Among 15 crystals that contain indium, the one with a transverse speed of sound of 1.6 km/s is to be found, to within 0.1 km/s. The candidates are calculated one at a time in UPET with PET-MAD-S 1.6.

Earlier calculations have provided the volume per atom of all candidates. They are collected in the following table.

```
candidate,structure,volume per atom (Å³)
GaInSbAs,R3m,28.807
AlGaIn2SbAs3,Pm,26.961
In2AsP,R3m,27.045
Al3GaIn2N6,Cm,12.139
Y3InP4,Pm-3m,22.731
Al2GaIn2N5,R3m,12.623
Al3Ga2In5Sb6As4,Pm,29.361
ScInN2,Pmmn,11.929
In4P3N,P-43m,22.785
InAuSn2,P4/mmm,23.552
Sc3GaIn2N6,P2/m,11.416
InBi,zinc blende,38.406
Al2Ga3InAsN5,P3,13.136
GaIn2Sb2As,C2/m,24.874
InCuSe2,P-4m2,24.575
```

In earlier results for crystals that contain indium, crystals with a larger volume per atom mostly showed a lower transverse speed of sound. Candidates are therefore picked with this trend in mind.

To begin with, the transverse speed of sound of GaInSbAs is calculated. It is 2.2 km/s. The result lies above the target. For this reason Al3Ga2In5Sb6As4 is taken next, as its volume per atom is larger (29.361 Å³). A value of 2.2 km/s is obtained. A larger volume per atom should bring the value down, so InBi is chosen, with 38.406 Å³. Its result is 1.5 km/s. The crystal that was sought has thus been found.